The question was at which biaxial strain in the (110) plane the strain normal to the plane of RbTiCuN2 (P-4m2) came to 0.226 %, within 0.050 %. This was answered by PET-OMat-S+D3(BJ) calculations in UPET. Runs were possible only at -1.6, -0.8, +0.8 and +1.6 %.

The series began at −1.6 %, with a result of 0.522 %. Since the value was too high and a crystal that is stretched in a plane usually gets thinner across it, the setting was moved to +0.8 %. That run gave −0.208 %. From a straight line through the last two points, the target lay at about −0.63 %. At −0.8 %, the nearest available setting, the result was 0.256 %. This result was close enough to the target of 0.226 %, within the tolerance, and the search was finished.